**Finding the thickness of a film with (10-10) faces that gives AlAs (wurtzite) a chosen ionisation energy**

For AlAs (wurtzite) we are looking for the thickness of a film with (10-10) faces that gives an ionisation energy of 6.146 eV, with a tolerance of 0.020 eV. The calculations use HSE06 in VASP. The geometry of each crystal comes from an earlier relaxation with r2SCAN. The settings we can run are 3.5, 6.9, 10.4 and 13.9 Å, and those are the only ones available to us.

Starting at 10.4 Å, we get 5.786 eV. The result is too low, and we need a second point to know which way to move. At 13.9 Å we get 5.762 eV. Wrong direction. We turn around and try 6.9 Å, which gives 5.855 eV. We keep going in the same direction, to 3.5 Å, since the last step didn't reach the target. The result is 6.156 eV. That is within the tolerance of the target, so the search ends here.